### The formation energy of crystals that contain bismuth and the search for a prescribed value

Among 12 crystals that contain bismuth, a crystal is sought whose formation energy is -1.9398 eV/atom, to within 0.1000 eV/atom. For this purpose the formation energy is calculated candidate by candidate with r2SCAN+D3(BJ) using the unnamed code.

Values of the mean nearest-neighbour distance are available from earlier calculations for all candidates and are summarised in the following table.

| candidate | mean nearest-neighbour distance (Å) |
|---|---|
| Bi2IBr (C2/m) | 2.995 |
| BiSbS3 (C2/m) | 2.540 |
| KZr2BiO6 (C2/m) | 2.094 |
| BiSbTe3 (Cm) | 3.027 |
| BiTeI (P6_3mc) | 3.118 |
| BiAsTe2S (R3m) | 2.882 |
| Bi2Sb4Te9 (Cm) | 3.039 |
| Bi2TeSe2 (R-3m) | 2.941 |
| LuBiS2O (P4/nmm) | 2.441 |
| ScBiTe2S (R3m) | 2.876 |
| NaBiS2 (Cccm) | 2.819 |
| LaAl2BiO6 (P4_2/mcm) | 2.015 |

For crystals that contain bismuth, a larger mean nearest-neighbour distance has mostly been found to go with a higher formation energy in earlier results, and the choice of the next candidate is guided accordingly.

1. The search begins with BiTeI, and its formation energy is found to be -0.5330 eV/atom.
2. To lower the result, a crystal with a smaller mean nearest-neighbour distance is required, and BiSbS3, with 2.540 Å, is selected. It gives -0.3784 eV/atom.
3. The result obtained for BiSbS3 does not follow the expected trend and moves away from the target. Hence the mean nearest-neighbour distance is not all that counts, and additional candidates are calculated. A crystal with a smaller mean nearest-neighbour distance is needed because the last value is too high. The choice falls on LaAl2BiO6 (mean nearest-neighbour distance 2.015 Å), which gives -2.9799 eV/atom.
4. A linear estimate from the last two results puts the target at a mean nearest-neighbour distance of about 2.225 Å. The closest remaining candidate is KZr2BiO6 (2.094 Å), for which -2.6937 eV/atom is obtained.
5. The value is too low. The next candidate is therefore LuBiS2O, whose mean nearest-neighbour distance is larger, at 2.441 Å, and for which -1.9410 eV/atom is obtained.

Since this value lies within the tolerance, the crystal is identified as the one that was sought, five runs having been made in all.